At which share of N replaced by C does the formation energy of TaNbN2 (Pm) come to -0.169 eV/atom, to within 0.050 eV/atom? Calculations with PBE in VASP are used to find out. Runs are limited to 0, 16.7, 66.7, 83.3 and 100 %.

At 16.7 %, the calculated value is -1.051 eV/atom. The value is too low, and the direction of change is not yet known, so a second run is made at 0 %, giving -1.186 eV/atom. Direction incorrect. The next run at 66.7 %, on the other side, gives -0.519 eV/atom. The change was in the right direction but too small. A run further on, at 100 %, yields -0.158 eV/atom. This meets the target of -0.169 eV/atom within the tolerance, and the search stops here. By interpolation between the calculated points, exactly -0.169 eV/atom corresponds to roughly 99.0 %.

The runs described above are listed below in the order in which they were performed.

| share replaced (%) | formation energy (eV/atom) |
|---|---|
| 16.7 | -1.051 |
| 0 | -1.186 |
| 66.7 | -0.519 |
| 100 | -0.158 |